### TiNiSi4 (Amm2): finding the pressure that gives a chosen lattice parameter b

Which pressure brings the lattice parameter b of TiNiSi4 (Amm2) to 3.527 Å, within 0.003 Å? Calculations with r2SCAN, carried out in VASP 6.6.1, settle this. Calculations can be run only at the settings 0, 2, 4 and 8 GPa.

The first run, at 0 GPa, gives 3.534 Å. At this stage the value is too high. Because pressure usually shortens the lattice parameters, the search moves to 4 GPa. The result is 3.504 Å. The results at 0 GPa and 4 GPa bracket the target. A run at 2 GPa, which lies between them, yields 3.519 Å. Between the neighbouring settings 0 GPa and 2 GPa, the result passes the target of 3.527 Å. Neither setting comes within the tolerance. The closest value belongs to 0 GPa and is 3.534 Å. An estimate by straight-line interpolation gives about 0.9 GPa for the target.